Finding the pressure that gives CaCuO2 (P4/mmm) a set lattice parameter a

The task: find the pressure that gives CaCuO2 (P4/mmm) a lattice parameter a of 3.767 Å, within 0.005 Å. We calculate with PBEsol in VASP 6.6.1. We restrict the search to the settings we can compute, which are 0, 5, 10 and 20 GPa.

Run one uses 0 GPa and yields 3.824 Å.

Here pressure usually shortens the lattice parameters. Our result is too high, so 5 GPa is the sensible next step. It yields 3.794 Å.

The linear estimate from the last two runs is about 9.5 GPa. The nearest setting we can use is 10 GPa. The result is 3.768 Å.

This is close enough. We end the search here.